The aim is to find, among 12 crystals that contain gallium, one with a formation energy of -0.5094 eV/atom (tolerance 0.0400 eV/atom). Each candidate is calculated in turn with r2SCAN in the unnamed code.

Each candidate's volume per atom, from earlier calculations:

```
candidate	volume per atom (Å³)
Ga2InN3 (Imm2)	12.6
BeAlGaO4 (P2_1/m)	10.8
Al2Ga2InN5 (Imm2)	11.7
BaMgGa (P4/nmm)	30.6
Ga2CoNi (P4/mmm)	11.8
AlGa2AsN2 (P3m1)	14.3
Ga5SbAsP3 (R3m)	22.4
GaInSb2 (Pmn2_1)	31.9
GaInSb2 (P3m1)	32.0
Ga3AsP2 (P-4m2)	21.0
Ti2GaN (R3m)	12.9
GaIn4Sb3As2 (Cm)	31.1
```

Among crystals that contain gallium, a larger volume per atom has mostly gone with a higher formation energy in earlier results. The choice follows this. First up is BaMgGa: -0.3739 eV/atom. Since the value is too high, we pick Ga3AsP2 with its smaller volume per atom (21.0 Å³) and obtain -0.4968 eV/atom. This lies close enough to the target of -0.5094 eV/atom, which makes this crystal the answer.